### Tuning the density of Ti2N (I4_1/amd) through the share of N replaced by C

To find the share of N replaced by C at which Ti2N (I4_1/amd) attains a density of 4.565 g/cm³, within 0.020 g/cm³, we performed a series of PBEsol calculations with VASP. Since runs are possible only at 0, 25, 50, 75 and 100 %, the answer is restricted to these values.

At 75 %, the initial run gives 4.660 g/cm³. This value is too high, and since a single run does not show in which direction to proceed, a second calculation was performed at 50 %, giving 4.744 g/cm³.

Since the change went the wrong way, the following run was placed on the opposite side, at 100 %. It gives 4.577 g/cm³. This is close enough to the target of 4.565 g/cm³ to fall within the tolerance, which ended the search.